### Crystals that contain nitrogen screened by band gap

Target: a band gap of 4.363 eV ± 0.200 eV. Candidates: 10 crystals that contain nitrogen. Method: optB86b-vdW, VASP, one candidate per run. The crystal structures had been relaxed beforehand with rVV10. Already available for all candidates is the mean atomic mass, tabulated below.

| candidate | mean atomic mass (u) |
|---|---|
| SiPb2N2Cl2 (C2/m) | 77.34 |
| GaB3P2N2 (Pmm2) | 24.01 |
| AlB5N6 (P-62m) | 13.76 |
| AlGaSbN (R3m) | 58.12 |
| BSbN2 (Amm2) | 40.15 |
| BN (P-6m2) | 12.41 |
| AlBN2 (Pmma) | 16.45 |
| InBSbN (Cm) | 65.35 |
| GaBSbN (R3m) | 54.08 |
| GaInSbN (Cm) | 80.08 |

Earlier results for crystals that contain nitrogen show that those with a higher mean atomic mass mostly have a smaller band gap. This guides the choice of candidates. AlB5N6 is calculated first, giving a band gap of 3.773 eV. Too low. Moving to a lower mean atomic mass, the search takes BN, whose mean atomic mass is 12.41 u, and obtains 4.320 eV. This crystal meets the target of 4.363 eV, which concludes the search after two runs.